Here the task is to find the pressure that brings the volume per atom of Al2CoNi (P4/mmm) to 11.750 Å³, with a tolerance of 0.020 Å³. The runs are done with PBE in CP2K 2026.2. Runs are possible at 0, 1.5, 3, 4.5 and 6 GPa, and at no other settings.

Starting at 0 GPa, I find 11.853 Å³.

Since the value is too high and pressure lowers the volume per atom, I shift to 3 GPa. The result there is 11.652 Å³.

The linear estimate from the last two runs is about 1.5 GPa. The nearest setting I can use is 1.5 GPa, and there I obtain 11.749 Å³.

This is near enough to 11.750 Å³, and the search is finished.